### The mean nearest-neighbour distance of TiCoNi2Ge4 (Pm) as a function of biaxial strain in the (100) plane

Using PET-OMAD-S in UPET, we looked for the biaxial strain in the (100) plane at which the mean nearest-neighbour distance of TiCoNi2Ge4 (Pm) comes to 2.378 Å, allowing a deviation of 0.001 Å. The available runs are restricted to 0, +1, +2 and +3 %, and intermediate settings were not computed.

The search began at +1 %, where the value is 2.384 Å. Given that stretching a crystal usually moves its atoms apart, a value that is too high points toward 0 %, and the run there gave 2.378 Å. This lies within the tolerance around the target of 2.378 Å, so the search ends after two runs.